**The elastic constant C11 across crystals of space group P3m1 that contain lead and how to hit a target**

To find which of 10 crystals of space group P3m1 that contain lead has an elastic constant C11 of 116.0 GPa within 10.0 GPa, we run LDA calculations in CP2K, one candidate at a time. Each candidate's formation energy has been calculated before, and the values are gathered here.

```
candidate	formation energy (eV/atom)
SnPbCS	0.509
ZnPbAsP	0.002
CdPbI4	-0.946
ZnPbSe2	-0.415
Si3PbC4	0.339
SiPbC2	0.808
ZnPbTe2	-0.240
SiGePbC	0.615
SiGe2Pb	0.222
SnPbSeC	0.598
```

The choice is guided by earlier results for crystals of space group P3m1 that contain lead: those whose formation energy is higher mostly have an elastic constant C11 that is higher. Starting with SiGePbC, the calculation gives 185.0 GPa. Since the result is above the target, the next candidate should have a lower formation energy. We pick Si3PbC4 (0.339 eV/atom), which gives 410.6 GPa. Against the rule of thumb, the result for Si3PbC4 moved away from the target, so the formation energy is clearly not all that counts. The search continues. Since the result is above the target, the next candidate should have a lower formation energy. We pick CdPbI4 (−0.946 eV/atom), which gives 38.1 GPa. Since the result is below the target, the next candidate should have a higher formation energy. We pick ZnPbSe2 (−0.415 eV/atom), which gives 70.4 GPa. From a linear estimate based on the last two results, the target lies at a formation energy of about 0.335 eV/atom. Among those left, SiGe2Pb is nearest (0.222 eV/atom) and gives 117.4 GPa. So this crystal is the one sought, found in five runs.